Problem: at which pressure does the elastic constant C12 of ZnTe (zinc blende) reach 54.73 GPa, within 0.90 GPa? We answer this with PBEsol calculations in Quantum ESPRESSO. Calculations are available only at the following settings: 0, 1, 2, 3 and 4 GPa.

The first run, at 0 GPa, gives 41.61 GPa. Since the opening run sat at an end of the available settings and fell short of the target, the search can move in one direction only. The next candidate is 2 GPa, which yields 50.35 GPa. Fitting a straight line to the last two results puts the target at roughly 3.0 GPa. Running at 3 GPa, the nearest setting, gives 55.13 GPa. With 55.13 GPa at 3 GPa, the target is met. In total, three runs were needed.